Here we search 13 films that contain tin for one with an electron affinity of 3.443 eV, accepting a deviation of 0.090 eV. The calculations, made one candidate at a time, use PBE in the unnamed plane-wave code.

The following table gives the band gap for every candidate. These values were obtained in earlier calculations.

| candidate | crystal structure | film | band gap (eV) |
|---|---|---|---|
| SnO2(001) | rutile | 9.7 Å | 0.51 |
| SiGeSn(010) | Cm | 6.3 Å, H-capped | 1.37 |
| Si3Ge4SnPbC(010) | Cm | 3.9 Å | 0.58 |
| GeSn(110) | zinc blende | 4.4 Å, H-capped | 1.40 |
| SnPbSeS(11-20) | R3m | 10.7 Å | 0.60 |
| Rb2SnO2(100) | P2_12_12_1 | 5.9 Å | 1.90 |
| HgSnCO(11-20) | R3m | 14.5 Å | 0.23 |
| Sn4PbTe2S3(11-20) | R3m | 8.6 Å | 0.96 |
| RbTlSnF6(11-20) | P3m1 | 12.4 Å | 4.88 |
| Si3Ge2Sn2C3(11-20) | R3m | 3.6 Å | 0.76 |
| Ge2Sn(11-20) | P-3m1 | 4.3 Å, H-capped | 1.48 |
| Ge4Sn(100) | C2/m | 6.1 Å, H-capped | 1.09 |
| SiSn(010) | Amm2 | 10.7 Å, H-capped | 0.15 |

Earlier results for films that contain tin show that those with a larger band gap mostly have a smaller electron affinity. We use this trend to guide our choice.

1. For the first run we choose HgSnCO(11-20), and obtain 5.072 eV.
2. Because this is too high, the next run is for Rb2SnO2(100), a crystal with a larger band gap (1.90 eV). It yields 0.977 eV.
3. Assuming a straight line through the two most recent points, the target should correspond to a band gap of about 0.89 eV. We therefore calculate Sn4PbTe2S3(11-20), whose band gap of 0.96 eV is closest, and obtain 3.583 eV.
4. A straight line through the last two results places the target at a band gap of about 1.01 eV. Of the remaining candidates, Ge4Sn(100) comes nearest, with 1.09 eV, and it gives 3.694 eV.
5. The value for Ge4Sn(100) lies further from the target than before, so the band gap cannot be the only consideration. We nevertheless continue with the search. We are above the target, so we look for a larger band gap. The choice falls on SiGeSn(010), with 1.37 eV, which gives 3.395 eV.

This crystal therefore meets the target of 3.443 eV, and the search is complete. It took five runs.